At which strain along [110] under uniaxial stress does Sr2MnO4 (I4/mmm) have a transverse strain of -0.21 %, to within 0.04 %? We address this with PET-OMat-S calculations in UPET. Calculations could be carried out at -2, -1, +1 and +2 % and at no other settings.

A first calculation at -1 % returns 0.21 %. The result so far is too high. It is known that a crystal that is stretched in one direction usually shrinks across it. The next run therefore uses +2 %. It gives -0.38 %. A linear estimate from the last two points puts the target near +1.1 %. We run at +1 %, the closest setting available. The result is -0.20 %. The result falls within the tolerance. In total, the search took three runs.